Target: a minimum direct gap of 1.506 eV, within 0.100 eV, among 12 crystals that contain gallium. Candidates are calculated sequentially with HSEsol in VASP. All structures were first relaxed with PBE and then used unchanged in the calculations. For all candidates, the mean atomic mass is available in advance:

\begin{tabular}{lrr}
\hline
candidate & structure & mean atomic mass (u) \\
\hline
Ga2PN & P-4m2 & 46.11 \\
Ga3SbP2 & P3m1 & 65.48 \\
Ga2S3 & R-3c & 47.13 \\
GaInAsP & P3m1 & 72.61 \\
Y3GaN4 & P3m1 & 49.06 \\
GaInO3 & P6\_3/mmc & 46.51 \\
Y2GaInN4 & P-42m & 52.30 \\
GaN & zinc blende & 41.87 \\
GaIn2As2P & P3m1 & 80.03 \\
Ga3SbAsP & Cm & 72.80 \\
GaAlN2 & Pmc2\_1 & 31.18 \\
Sc3GaN4 & P4/mmm & 32.58 \\
\hline
\end{tabular}

For crystals that contain gallium, earlier calculations indicate that a smaller minimum direct gap mostly accompanies a higher mean atomic mass. The candidates are ranked accordingly.

The search starts with Ga3SbP2. Its minimum direct gap comes out at 0.215 eV. Too low. The next choice is Y3GaN4, whose mean atomic mass of 49.06 u is lower, and it yields 2.134 eV. A linear estimate from the last two results suggests a mean atomic mass of roughly 54.43 u. The nearest remaining candidate is Y2GaInN4, at 52.30 u, which yields 1.527 eV. That matches the target within the tolerance, and the search stops.